### Screening crystals of three elements by bulk modulus

Target: a bulk modulus of 74 GPa, within 1 GPa. Candidates: 13 crystals of three elements. I calculate them one by one with GFN1-xTB, in tblite 0.8.0. From previous calculations, the candidates have the following mean nearest-neighbour distances:

```
candidate  structure  mean nearest-neighbour distance (Å)
Al6AsP5        P-4m2                                2.400
Ga4InAs5         I-4                                2.486
Ga6SbAs5        P3m1                                2.512
Si9GeSn6         R3m                                2.483
Si5Ge2Pb         R3m                                2.459
In4AsN3        P-43m                                2.299
Si4GeSn         Pmma                                2.446
HfV3C4          C2/m                                2.041
Si3Ge4Sn       P-43m                                2.481
Ga3AsP2         Imm2                                2.448
Si5Ge6Sn          Pm                                2.463
Ag3Br2Cl       P-3m1                                2.862
Ga2AsP         P-4m2                                2.459
```

My choice follows earlier results for crystals of three elements, in which the bulk modulus is mostly lower where the mean nearest-neighbour distance is larger.

I begin with HfV3C4 and get a bulk modulus of 209 GPa.

That is above the target. Next is Ga6SbAs5, with a larger mean nearest-neighbour distance of 2.512 Å. Result: 56 GPa.

Too low a result was obtained, and the next candidate, Si4GeSn, was picked for its smaller mean nearest-neighbour distance of 2.446 Å. Its result is 78 GPa.

Too high. Moving to a larger mean nearest-neighbour distance, the next choice is Si5Ge6Sn (2.463 Å), which yields 74 GPa.

This crystal fits, which ends the search.